Screening of crystals that contain gallium for a prescribed transverse speed of sound

Sought is the crystal among 10 crystals that contain gallium with a transverse speed of sound of 3.3 km/s, within 0.1 km/s. The transverse speed of sound is calculated one candidate at a time with PBE in the unnamed code.

Each candidate is listed below together with its known mean atomic mass.

| candidate | structure | mean atomic mass (u) |
|---|---|---|
| Sc3AlGaN5 | R3m | 30.16 |
| MgGa2O4 | R3m | 32.54 |
| Sc3GaO6 | R-3 | 30.06 |
| ScGa3O6 | R3 | 35.01 |
| Sr6GaN5 | P6_3/mcm | 55.46 |
| Ga4In2As3P3 | Cm | 68.85 |
| Ga6P5N | P31m | 48.93 |
| Al3GaIn2As6 | P3m1 | 69.15 |
| GaInAsN | I2_12_12_1 | 68.37 |
| Y3GaO6 | R3 | 43.24 |

The choice is guided by a trend seen in earlier results for crystals that contain gallium: as the mean atomic mass rises, the transverse speed of sound mostly falls.

1. GaInAsN is calculated first, giving 2.6 km/s.
2. The result is too low. Sr6GaN5, whose mean atomic mass is lower at 55.46 u, follows and gives 2.5 km/s.
3. The value for Sr6GaN5 departs from the target despite the rule of thumb, indicating that the mean atomic mass is not decisive by itself. The search proceeds. Since the value is too low, ScGa3O6 is calculated next for its lower mean atomic mass of 35.01 u. The result is 3.8 km/s.
4. The linear estimate based on the last two results is a mean atomic mass of 42.88 u. Y3GaO6, with 43.24 u, is the closest candidate left, and 3.3 km/s is obtained.

With four runs made in total, this crystal is identified as the one sought.